## Looking through sheets that contain indium for a given effective electron mass

This entry searches 11 sheets that contain indium for one with an effective electron mass of 0.342 mₑ, allowing 0.008 mₑ. I calculate candidates in turn with PBE+D3(BJ), using VASP. Below, the candidates are listed with their minimum direct gap, taken from earlier calculations.

\begin{tabular}{lrr}
\hline
candidate & form & minimum direct gap (eV) \\
\hline
Ga2InSe2S & single layer & 2.0 \\
GaIn5Se5S & single layer & 1.8 \\
InTe & single layer & 1.7 \\
GaIn3Te2Se2 & single layer & 1.2 \\
Ga5InSe4S2 & 2 layers & 1.6 \\
InClO & 2 layers & 2.7 \\
InS & 5 layers & 1.4 \\
InBr3 & single layer & 3.0 \\
In4TeSe2S & 2 layers & 1.1 \\
GaInTe2 & 2 layers & 0.9 \\
GaIn5Te2Se4 & 2 layers & 0.9 \\
\hline
\end{tabular}

Earlier results for sheets that contain indium show that those with a larger minimum direct gap mostly have a larger effective electron mass. This guides the choice of the next candidate.

Starting with Ga2InSe2S, the effective electron mass is 0.197 mₑ. Below target. The next choice is InClO, with a larger minimum direct gap of 2.7 eV, giving 0.339 mₑ. This is the crystal that was looked for, so the search ends here.